# A crystal with a chosen minimum direct gap among crystals that contain aluminium

The task is to find which of 9 crystals that contain aluminium has a minimum direct gap of 1.46 eV, to within 0.07 eV. We work through the candidates one by one. The calculations use PBE in Quantum ESPRESSO. Before these calculations, the structures had been relaxed with a different method, PBEsol.

Below is the known mean atomic mass for each candidate.

| candidate | structure | mean atomic mass (u) |
|---|---|---|
| Al5B2P7 | Imm2 | 27 |
| AlBiO4 | P-42_1m | 50 |
| Al2GaInO6 | P-3m1 | 33 |
| YAl2N3 | P-3m1 | 31 |
| ScAlN2 | C2/m | 25 |
| Y4AlN5 | R-3m | 45 |
| Al8BiAs7 | Pmm2 | 59 |
| AlGa2InO6 | P-3m1 | 38 |
| Al3GaInP5 | Imm2 | 42 |

Earlier results for crystals that contain aluminium show a trend. Those with a higher mean atomic mass mostly have a smaller minimum direct gap. I used this to choose the next candidate.

For AlBiO4, the first candidate, we get 0.66 eV. Since the result is too low, we look for a lower mean atomic mass. AlGa2InO6 has 38 u. Its result is 2.32 eV. We draw a straight line through the last two results. It meets the target at a mean atomic mass of about 44 u. The nearest remaining crystal is Y4AlN5 (45 u). Its result is 0.95 eV. From the last two results, a straight line suggests a mean atomic mass near 42 u. We take Al3GaInP5, whose mean atomic mass is 42 u. The result is 1.45 eV. The value is close enough to 1.46 eV. This crystal is the answer.